Finding a crystal with a chosen band gap among crystals of four elements

Among 9 crystals of four elements, I looked for one with a band gap of 2.5 eV, within 0.1 eV. I calculated the band gap with HSE06 in VASP 6.6.1, one candidate at a time. I took the crystal structures as relaxed with PBEsol and did not relax them again.

The table below gives the known mean atomic mass of every candidate.

```
candidate           mean atomic mass (u)
ZrHfTi2Se8 (P422)                  83.10
Li2SnS2O (P1)                      35.45
SnPb2TeS2 (C2/m)                  120.80
Mg2ZrTiO6 (Fm-3m)                  28.37
ZrHfGeSe6 (P3m1)                   90.69
MgZnCdO3 (P-3m1)                   41.68
Sc3Al2GaN6 (C2/m)                  28.55
Mg2Zn2CdTe5 (Pm)                   92.98
ZrHf2TiSe8 (I-42m)                 93.99
```

The choice of candidates follows earlier results for crystals of four elements: there, those whose mean atomic mass is higher mostly have a band gap that is smaller.

I calculated ZrHfTi2Se8 first. The result was 0.5 eV. Since the result was too low, the next candidate needed a lower mean atomic mass. I chose Mg2ZrTiO6, with 28.37 u, and got 2.5 eV. This crystal is the one I was looking for, so the search ends here.